Calculations with PBEsol in GPAW 26.7.0 are used to find the thickness of a film with (11-20) faces at which the surface energy of YSi2 (P6/mmm) is 1.085 J/m², within 0.020 J/m². Runs can be performed at 4.1, 6.1, 8.1 and 10.2 Å and at no other settings.

The first run, at 6.1 Å, gives 0.827 J/m².

This is below the target. To establish which way the value changes, a second run is made at 4.1 Å, with the result 1.084 J/m².

This value meets the target of 1.085 J/m² within the tolerance, and no further run is needed.